**Selection of crystals of three elements by longitudinal speed of sound**

The target is a longitudinal speed of sound of 2.79 km/s, with a tolerance of 0.20 km/s. The candidates are 9 crystals of three elements. The longitudinal speed of sound comes from rev-vdW-DF2 calculations in CP2K, one crystal at a time.

The table lists the mean nearest-neighbour distance of each candidate, taken from earlier calculations.

```
candidate                  mean nearest-neighbour distance (Å)
Pb4Te3S (Pm-3m)                                          3.244
CaGeO3 (cubic perovskite)                                2.052
Ge2SeS (R-3m)                                            2.776
LaSnPb2 (P4/mmm)                                         3.502
Hg2SeS (P-4m2)                                           2.630
BaLiSb (P-6m2)                                           3.076
Li2NiO2 (Immm)                                           1.915
Cd2TeSe (P4/mmm)                                         2.964
Pb2TeSe (P4/mmm)                                         3.218
```

Earlier data on crystals of three elements link the mean nearest-neighbour distance to the longitudinal speed of sound. A larger mean nearest-neighbour distance there mostly means a lower longitudinal speed of sound. This directs the search.

The first run is for Ge2SeS. Its longitudinal speed of sound is 4.97 km/s. This is too high. A crystal with a larger mean nearest-neighbour distance is next: LaSnPb2, with 3.502 Å. It gives 2.86 km/s. That is close enough to 2.79 km/s. This crystal is the one looked for.